Here is how I searched 11 crystals of space group R3m that contain oxygen for a density of 2.66 g/cm³, to within 0.20 g/cm³. Each candidate was calculated separately with PBEsol in SIESTA 5.4.2. These are the candidates, each with its known mean atomic mass:

| candidate | mean atomic mass (u) |
|---|---|
| NaCNO | 16.25 |
| AlFeAs2O6 | 32.87 |
| In2O3 | 55.53 |
| AlAuO2 | 63.99 |
| ZnSnO2 | 54.02 |
| MgGaInO4 | 38.98 |
| RbBrO3 | 42.67 |
| HfSi3O8 | 32.56 |
| MgZnO2 | 30.42 |
| ScInCdO4 | 48.03 |
| LiAlO2 | 16.48 |

I chose with one rule in mind: for crystals of space group R3m that contain oxygen, earlier results show the mean atomic mass and the density mostly rise together, so a higher mean atomic mass points to a higher density.

The first candidate was AlAuO2. Its density is 8.48 g/cm³. The result exceeded the target, and a candidate with a lower mean atomic mass was chosen, LiAlO2 at 16.48 u. This gave 2.71 g/cm³. So this one fits, and I did not need to look further.